# Reaching a chosen volume per atom in PdPtTe2 (Pmmm) by adjusting the strain along [001] under uniaxial stress

For PdPtTe2 (Pmmm), the strain along [001] under uniaxial stress giving a volume per atom of 26.579 Å³ within 0.020 Å³ is sought through PBEsol calculations in Quantum ESPRESSO 7.5. We considered exclusively the values -1.5, 0, +1.5 and +3 %.

Initially, at 0 %, the value is 26.656 Å³.

Above target after one run, the search continues at +1.5 %, with a result of 26.568 Å³. Agreement with the target of 26.579 Å³ is within the tolerance, which concludes the search after two runs.